Tuning the volume per atom of BaTiO3 (Amm2) through the biaxial strain in the (001) plane

Our aim is to find the biaxial strain in the (001) plane at which BaTiO3 (Amm2) has a volume per atom of 12.77 Å³, within 0.03 Å³. To this end we carry out a series of PBE calculations in ABINIT. Here the choice is limited: a run can be performed at -3, -2, -1 and 0 %, and at no other setting.

We begin at −1 %, where the calculation yields 13.15 Å³. So far the result is too high. Physics tells us that stretching a crystal usually gives it more volume, and following that hint we move to −2 %, where the value comes out at 12.96 Å³. Fitting a straight line to the last two points, we expect the target at about −3.0 %, so the next run is at −3 %, the nearest available setting. It yields 12.78 Å³. The result therefore lies close enough to the target of 12.77 Å³, and we stop after three runs.